This search covers 9 films with (010) faces that contain sulfur. The target is a minimum direct gap of 1.6 eV, within 0.1 eV. LDA calculations in VASP are run for one candidate at a time. The table below gives the mean nearest-neighbour distance of each candidate, taken from earlier calculations.

```
candidate        crystal structure                     film  mean nearest-neighbour distance (Å)
ZnCdHgS3(010)                 Imm2                    7.9 Å                               2.3638
MgZn2SeS2(010)                   –  12 Å, Se at the surface                               2.3143
BiSb3Te4S2(010)                 Cm                    4.2 Å                               2.6174
Sb4Te3S3(010)                 C2/m                    8.1 Å                               2.5751
MgZn2S3(010)                    Cc                   17.2 Å                               2.2970
MgZn2TeS2(010)                   –  12 Å, Te at the surface                               2.3425
Na2SO4(010)                   Fddd                    4.8 Å                               1.7105
K2PtS2(010)                   Immm                    6.9 Å                               2.5783
HfSnS3(010)                   Pnma                    7.4 Å                               2.4042
```

Among films with (010) faces that contain sulfur, a larger mean nearest-neighbour distance mostly goes with a smaller minimum direct gap. The search uses this rule to choose the next candidate. The calculation for MgZn2SeS2(010) comes first. It yields 2.1 eV. The value is above the target. The next candidate needs a larger mean nearest-neighbour distance. HfSnS3(010) has 2.4042 Å and gives 1.6 eV. This is the crystal that was looked for. No further candidates need to be checked.